Calculations with r2SCAN in the unnamed code were used to find which of 12 films with (110) faces that contain oxygen has an ionisation energy of 4.7 eV, within 0.1 eV. We calculated one candidate at a time. The mean nearest-neighbour distance of each candidate is known from earlier calculations and is listed below.

| candidate | crystal structure | film | mean nearest-neighbour distance (Å) |
|---|---|---|---|
| BSbO4(110) | I4_1/amd | 4.4 Å | 1.5999 |
| ZnO(110) | P4_2/mnm | 13.7 Å | 1.9099 |
| Bi2SeO6(110) | Ccce | 5.3 Å | 1.8633 |
| BeO(110) | P4_2/mnm | 4.9 Å | 1.5347 |
| Ba2FeBiO6(110) | Fm-3m | 5.8 Å | 1.9972 |
| ZrTiO4(110) | C2/m | 7.4 Å | 1.8679 |
| MgZn2O3(110) | Cmc2_1 | 9.7 Å | 1.9133 |
| LuVO4(110) | I4_1/amd | 7.5 Å | 1.7930 |
| ZrO2(110) | P2_1/c | 3.6 Å | 1.9845 |
| MgZn4O5(110) | I4/mmm | 6.4 Å | 2.1086 |
| Sr2SnO4(110) | Cmce | 5.2 Å | 2.1211 |
| SnSiO4(110) | C222_1 | 15.4 Å | 1.6807 |

For films with (110) faces that contain oxygen, earlier results indicate that the ionisation energy is mostly lower where the mean nearest-neighbour distance is larger. The choice of candidates follows this trend. The first calculation, for MgZn2O3(110), gave 5.8 eV. With the result above the target, we turned to MgZn4O5(110), whose mean nearest-neighbour distance of 2.1086 Å is larger. It yielded 5.1 eV. The last result exceeded the target. We therefore moved to a larger mean nearest-neighbour distance and calculated Sr2SnO4(110) (2.1211 Å), obtaining 4.6 eV. It is therefore the crystal that was looked for. The search required three runs.